We look for the pressure at which ZrPbAsN (P3m1) has a volume per atom of 22.349 Å³, within 0.060 Å³, and run rev-vdW-DF2 calculations in VASP to find it. For this question, the data set offers runs at 0, 1, 2 and 4 GPa and nowhere else.

Starting at 4 GPa, the calculation gives 21.187 Å³. So far the result is too low. Because pressure lowers the volume per atom, the next run uses 2 GPa and obtains 21.719 Å³. A linear estimate from the last two runs puts the target near −0.4 GPa. We run at 0 GPa, the closest setting available, and obtain 22.363 Å³. The target, 22.349 Å³, is reached within the tolerance, and the search stops.